Using PET-MAD-S 1.6 in UPET 0.3.1, I look for the share of P replaced by As at which InP (zinc blende) reaches a lattice parameter a of 6.0589 Å, within 0.0100 Å. I can run calculations only at the following settings: 0, 25, 50, 75 and 100 %.

My first run is at 0 %. It gives 5.9034 Å. My first run used the setting at one end of the range, and its result came out too low. That leaves only settings on one side, so I ran 25 % next, which gives 5.9537 Å. The linear estimate from the last two runs is about 77 %. I run the closest setting, 75 %, and get 6.0525 Å. That is within the tolerance, so the search ends here.